At what biaxial strain in the (001) plane does the volume per atom of LiBiS2 (P4/mmm) equal 21.96 Å³ to within 0.04 Å³? This is determined by PBEsol calculations in VASP. Calculations are available only at the following settings: 0, +0.75, +1.5 and +2.25 %.

Starting at 0 %, the result is 21.08 Å³.

The setting +0.75 % is chosen next, since the value so far is too low and stretching a crystal usually gives it more volume. The calculation at +0.75 % gives 21.37 Å³.

A straight line through the last two runs reaches the target at about +2.28 %. The nearest available setting is +2.25 %, which gives 21.94 Å³.

The tolerance is met, and no further runs are needed. The search took three runs.